A bulk modulus of 69.1 GPa, within 1.0 GPa, is sought among 13 crystals of space group P-4m2 that contain phosphorus. Candidates are calculated one after another with SevenNet-l3i5 in SevenNet.

For each candidate, the formation energy was calculated earlier. These values appear below.

```
candidate   formation energy (eV/atom)
Ga2SbP                          −0.227
Al2SbP                          −0.341
GaAlP2                          −0.535
In2SbP                          −0.158
AlInSbP                         −0.231
Al3GaSb2P2                      −0.347
Zn3Sn2PbP6                      −0.140
AlGa3As2P2                      −0.440
In4Sb3P                         −0.130
Al4AsP3                         −0.610
CdPbP2                           0.093
In2AsP                          −0.238
CdSnP2                          −0.096
```

For crystals of space group P-4m2 that contain phosphorus, earlier results link a higher formation energy with a lower bulk modulus in most cases. The choice of the next candidate followed this rule.

The first calculation, for Al4AsP3, gives 82.8 GPa. This exceeds the target. Al3GaSb2P2 is chosen next, since its formation energy of −0.347 eV/atom is higher. The result is 59.1 GPa. A straight line through the last two results puts the target at a formation energy of about −0.458 eV/atom. Of the remaining candidates, AlGa3As2P2 comes nearest, with −0.440 eV/atom. It gives 68.4 GPa. The crystal meets the condition. The search took three runs.